At what share of Pd replaced by Ni does FePd (R-3m) have a lattice parameter a of 2.723 Å, to within 0.003 Å? I find out with calculations in UPET 0.3.1, using PET-OMat-S. I can only run calculations at the following settings: 0, 6.25, 12.5 and 25 %.

A first calculation at 12.5 % yields 2.697 Å.
Too low. To find the direction I need a second point, and at 0 % I obtain 2.722 Å.
The result falls inside the tolerance, and I stop the search at this point.